This section searches 11 crystals of two elements for one with a maximum zone-centre phonon frequency without LO shift of 125 cm⁻¹ within 8 cm⁻¹. Each candidate's maximum zone-centre phonon frequency without LO shift is calculated in turn with SevenNet-l3i5, using SevenNet 0.13.0. For each candidate, the mean atomic mass is available in advance, as follows.

```
candidate,structure,mean atomic mass (u)
YIn3,Cu3Au type,108.3
Ge3As4,P31c,73.9
NiMo,CsCl type,77.3
NiS,NiAs type,45.4
Co2Cu,P4/mmm,60.5
GaP,zinc blende,50.3
AgSn3,Cmmm,116.0
ZrHf,R-3m,134.9
Cd3Sb2,Pn-3m,116.2
ZnTe,P6_3mc,96.5
TiIr7,Fm-3m,174.2
```

The choice is guided by earlier results for crystals of two elements, in which a higher mean atomic mass usually accompanies a lower maximum zone-centre phonon frequency without LO shift.

The search starts with Ge3As4, which gives 233 cm⁻¹. This is too high, so a crystal with a higher mean atomic mass comes next: Cd3Sb2, whose mean atomic mass is 116.2 u. It gives 126 cm⁻¹. This is the crystal that was sought, and the search ends here.